# Maximum zone-centre phonon frequency without LO shift of Si (Cmcm) as a function of biaxial strain in the (001) plane

We seek the biaxial strain in the (001) plane at which Si (Cmcm) has a maximum zone-centre phonon frequency without LO shift of 605.3 cm⁻¹, to within 2.0 cm⁻¹. The maximum zone-centre phonon frequency without LO shift is calculated with spline MEAM using LAMMPS. Consider only -2.25, -1.5, -0.75 and 0 %, since runs at any other setting are not possible here.

At 0 %, the calculation yields 587.0 cm⁻¹.

The first value is too low, and it was obtained at an end of the range. Only one direction is left. Setting -0.75 % gives 605.2 cm⁻¹.

The result is within the tolerance of the target value, so no further run is needed. The search took two runs.